## Setting the volume per atom of SrAuSi3 (I4mm) by biaxial strain in the (001) plane

The goal is the biaxial strain in the (001) plane at which SrAuSi3 (I4mm) has a volume per atom of 18.862 Å³, to within 0.020 Å³. Each run uses revPBE+D3(BJ) in GPAW. The choice of setting is limited to 0, +0.75, +1.5 and +2.25 %.

Start at 0 %. This gives 18.712 Å³. So far the result is too low. We know that stretching a crystal usually gives it more volume. That points to +0.75 %, which gives 18.861 Å³. This meets the target, 18.862 Å³, within the tolerance. The search took two runs.